# Pressure needed for a given entropy at 298 K in ZnSe (wurtzite)

At which pressure does ZnSe (wurtzite) reach an entropy at 298 K of 35.5 J/(K·mol of atoms), within 0.1 J/(K·mol of atoms)? Runs with PET-OMAD-S in UPET 0.3.1 answer this. The available settings are 0, 1, 2, 3 and 4 GPa, and no others can be run.

Starting at 0 GPa: 36.4 J/(K·mol of atoms).

Starting at an end of the range gave a value that was too high. That leaves settings on one side only. The next run uses 2 GPa and gives 35.9 J/(K·mol of atoms).

Drawing a line through the last two results gives about 3.6 GPa. At 4 GPa the result is 35.5 J/(K·mol of atoms).

The target is met within tolerance after three runs. No further runs.